# Ta (bcc): which biaxial strain in the plane normal to [001] gave the pressure we were after

What we set out to find was the biaxial strain in the plane normal to [001] that brought the pressure of Ta (bcc) to 5.3 GPa within 0.2 GPa, using r2SCAN calculations in the unnamed plane-wave code. Only the settings -3, -2.5, -2, -1.5, -1 and -0.5 % are admissible for the calculations.

The first run, at -2 %, gave 3.4 GPa.

At this point the value was too low. We knew that stretching a crystal lowers the pressure in it, so we moved to -3 %, which gave 5.2 GPa. That was within the tolerance, so we stopped there.